This memo tracks a search: for Mg2Si (Fm-3m), what uniaxial strain along z brings the volume per atom to 22.18 Å³ within 0.10 Å³? Each run uses PBEsol in the unnamed code. The settings available for runs are 0, +0.6, +1.07, +3.63 and +5.96 %, and only those.

Starting point: +0.6 %, which gives 21.22 Å³. So far the result is too low. We know that stretching a crystal usually gives it more volume, so that points to +3.63 % as the next setting. It gives 21.86 Å³. The straight line through the two most recent runs hits the target around +5.14 %. At +5.96 %, the nearest available setting, we get 22.35 Å³. No setting hits the target. The target of 22.18 Å³ falls between the results for +3.63 % and +5.96 %, but neither lands within the tolerance. The closest is +5.96 %, at 22.35 Å³. A straight line between the two puts the target at roughly +5.15 %.